# Finding the biaxial strain in the (11-20) plane at which Sc2Al2InN5 (R-3m) reaches a chosen mean nearest-neighbour distance

Our question concerns Sc2Al2InN5 (R-3m): for which biaxial strain in the (11-20) plane is its mean nearest-neighbour distance equal to 2.0875 Å, within a tolerance of 0.0040 Å? We answer it by calculation, using UPET with PET-MAD-S 1.6. It should be kept in mind that runs are possible at -3.6, -2.4, -1.2 and 0 % and at no other settings.

To begin with, we try 0 %, and the result is 2.1470 Å.

The value so far is too high. We know that stretching a crystal usually moves its atoms apart, so the next setting to try is -1.2 %. It gives 2.1176 Å.

The last two runs define a straight line, which crosses the target at approximately -2.4 %. At the nearest available setting, -2.4 %, we obtain 2.0890 Å.

Since this value is close enough to the target of 2.0875 Å, the search is complete. It took three runs.